# Searching among crystals of space group Cm that contain copper for a chosen formation energy

Our question is which of 10 crystals of space group Cm that contain copper has a formation energy of -0.288 eV/atom, allowing a tolerance of 0.060 eV/atom. We calculate the formation energy with PBE in the unnamed plane-wave code, one candidate after another. Earlier calculations have already provided the mean nearest-neighbour distance for every candidate, as shown in the table below.

| candidate | mean nearest-neighbour distance (Å) |
|---|---|
| Ba4Cu2Se3O3 | 2.352 |
| ZrCu | 2.652 |
| Al5NiCu4 | 2.451 |
| CoNiCuRh | 2.504 |
| NiCuAgPd | 2.639 |
| MgCuO2 | 1.965 |
| ZnCdCu2O4 | 1.995 |
| Zn4CdCuO6 | 2.003 |
| Al2NiCu | 2.506 |
| Al8Cu4AgIr3 | 2.505 |

To choose among the candidates, we rely on earlier results for crystals of space group Cm that contain copper. In those, a larger mean nearest-neighbour distance has mostly been accompanied by a higher formation energy. A first calculation for Zn4CdCuO6 gives -1.135 eV/atom. The result is too low. Following our rule, we turn to Al5NiCu4, which has a larger mean nearest-neighbour distance of 2.451 Å, and obtain -0.316 eV/atom. So this is the crystal we were looking for, with a result close enough to -0.288 eV/atom. The search took two runs.